### Matching a target surface energy within a set of films that contain molybdenum

Here the aim was a surface energy of 2.96 J/m², within 0.10 J/m², among 15 films that contain molybdenum. Each candidate was calculated in turn at the PET-MAD-S 1.6 level in UPET 0.3.1. As a starting point, the following table gives the mean nearest-neighbour distance of each candidate from earlier calculations.

<table>
<tr><th>candidate</th><th>crystal structure</th><th>film</th><th>mean nearest-neighbour distance (Å)</th></tr>
<tr><td>Ta2W2Mo(110)</td><td>I4mm</td><td>9.1 Å</td><td>2.68</td></tr>
<tr><td>Ir3Mo(111)</td><td>Cu3Au type</td><td>8.9 Å</td><td>2.60</td></tr>
<tr><td>HfMoN2(11-20)</td><td>P-6m2</td><td>7.2 Å</td><td>2.08</td></tr>
<tr><td>HfMoO5(100)</td><td>Pmn2_1</td><td>3.8 Å</td><td>1.85</td></tr>
<tr><td>ZrMoN2(11-20)</td><td>P-6m2</td><td>7.5 Å</td><td>2.11</td></tr>
<tr><td>Pt2Mo(010)</td><td>Immm</td><td>5.9 Å</td><td>2.72</td></tr>
<tr><td>NbMoAs2(010)</td><td>P2_1/m</td><td>3.5 Å</td><td>2.50</td></tr>
<tr><td>NaMoO3F(010)</td><td>P2_1/m</td><td>3.7 Å</td><td>1.86</td></tr>
<tr><td>WMo(010)</td><td>Cmmm</td><td>9.0 Å</td><td>2.65</td></tr>
<tr><td>HfMoSi(001)</td><td>Pnma</td><td>8.1 Å</td><td>2.57</td></tr>
<tr><td>MoSiGe(100)</td><td>I4mm</td><td>6.6 Å</td><td>2.57</td></tr>
<tr><td>WMoSi4(010)</td><td>Cmmm</td><td>7.9 Å</td><td>2.53</td></tr>
<tr><td>MoGe(10-10)</td><td>P6/mmm</td><td>10.9 Å</td><td>2.60</td></tr>
<tr><td>MoP(11-20)</td><td>WC type</td><td>6.5 Å</td><td>2.40</td></tr>
<tr><td>Ga5Mo2(100)</td><td>P4/mbm</td><td>9.1 Å</td><td>2.59</td></tr>
</table>

The choice of the next candidate was based on earlier results for films that contain molybdenum, in which a larger mean nearest-neighbour distance mostly accompanies a higher surface energy.

1. With NaMoO3F(010) as the first candidate, the surface energy is 0.35 J/m².
2. Being too low, the value calls for a larger mean nearest-neighbour distance. For Pt2Mo(010), with 2.72 Å, the result is 2.98 J/m².

The search among crystals stopped here, with the sought crystal identified after two runs.